This section looks for the strain along [001] under uniaxial stress that gives TaW2 (Fmmm) a uniaxial stress of 4.66 GPa, allowing a tolerance of 0.70 GPa. The calculations were carried out with PBEsol in VASP. In practice, runs were possible at the following settings and no others: -2.4, -1.2, +1.2 and +2.4 %.

At -2.4 %, the first calculation gives -7.64 GPa. It is known that more stretching needs more tensile stress. As the result up to this point was too low, this pointed towards -1.2 %, which gave -3.63 GPa. A linear estimate from the last two runs puts the target at roughly +1.3 %, so the next run was at +1.2 %, the closest setting available. It gives 3.44 GPa. Since the last step did not go far enough, the next run was at +2.4 %, further on. The result is 6.87 GPa. The search found no setting within the tolerance. The results for +1.2 % and +2.4 %, which are neighbours, lie on either side of the target of 4.66 GPa. Of these, +1.2 % is closer, with 3.44 GPa. By linear interpolation, the target would be reached at about +1.6 %.

A summary of each run, in the sequence in which they were made, is given in the table below.

```
strain (%)  uniaxial stress (GPa)
-2.4                        -7.64
-1.2                        -3.63
1.2                          3.44
2.4                          6.87
```